For Ga2O3 (C2/m), the pressure is to be found at which the volume per atom equals 9.09 Å³ to within 0.09 Å³. The question is answered by calculations with r2SCAN, using the unnamed code. No settings other than -2, -1, 0, 0.9, 2.1, 4.5, 9, 15, 22.5 and 30 GPa were considered in the calculations.

The value obtained in the first run, at 0 GPa, is 10.50 Å³.

The next run used 9 GPa, which gave 10.03 Å³. This setting was chosen on the side indicated by physics, since pressure lowers the volume per atom and the preceding value was too high.

The last two runs, joined by a straight line, place the target at about 27.00 GPa. At 30 GPa, the nearest setting available, 8.89 Å³ is obtained.

The target is enclosed by the runs at 9 GPa and 30 GPa. The intermediate setting 22.5 GPa is therefore used, and 9.13 Å³ is obtained.

The target 9.09 Å³ is thereby reached within the tolerance, and no further runs were made.

From an interpolation between the runs, exactly 9.09 Å³ is expected at about 23.750 GPa.